The aim is to find the biaxial strain in the (001) plane at which TiSi (Cmmm) has a minimum optical phonon frequency of 143 cm⁻¹ (within 1 cm⁻¹), using LDA calculations carried out with VASP. At -1.5, 0, +1.5 and +3 %, and at no other setting, runs could be performed.

The first run, at 0 %, gives 147 cm⁻¹.
Because the value is too high and one point alone gives no direction, the next run is placed at −1.5 %. It yields 151 cm⁻¹.
Next, +1.5 % is chosen as the available setting nearest to +1.5 %, where a straight line through the last two results meets the target. It gives 143 cm⁻¹.
The result meets the target of 143 cm⁻¹ within the tolerance, which ends the search.